Looking for a crystal with a chosen effective hole mass among crystals that contain silicon

Among 12 crystals that contain silicon, I searched for the one whose effective hole mass is 1.64 mₑ, with a tolerance of 0.09 mₑ. I calculated the effective hole mass for each candidate in turn using PBE in VASP 6.6.1. The table below lists the minimum direct gap of each candidate, taken from earlier calculations.

```
candidate,structure,minimum direct gap (eV)
SiSn3O8,P2/m,1.1
In2SiO5,Pnma,2.1
Si2SnCO8,P3,2.7
Si6GeC5,P31m,1.6
ZrSi5C6,R3,1.9
K2Si2Ge2O7,P-3m1,3.8
Si5Ge7,P3m1,0.5
Mg4Hf2SiSnN8,P1,2.7
Sr2SiN2Cl2,C2/m,3.1
TiSi2SnO8,P3,3.4
Mg2SiSn2O8,C2/m,2.4
Si7Ge,I-42m,0.7
```

I chose the next candidate based on earlier results for crystals that contain silicon, where a larger minimum direct gap usually comes with a larger effective hole mass. For In2SiO5, the first candidate, I got an effective hole mass of 3.85 mₑ. Because the result was too high, I looked for a smaller minimum direct gap and chose Si5Ge7 at 0.5 eV. I got 0.09 mₑ. A linear estimate from the last two results pointed to a minimum direct gap of about 1.2 eV. I picked SiSn3O8, with 1.1 eV, as the closest remaining crystal and obtained 1.68 mₑ. I took this crystal as the answer, having made three runs.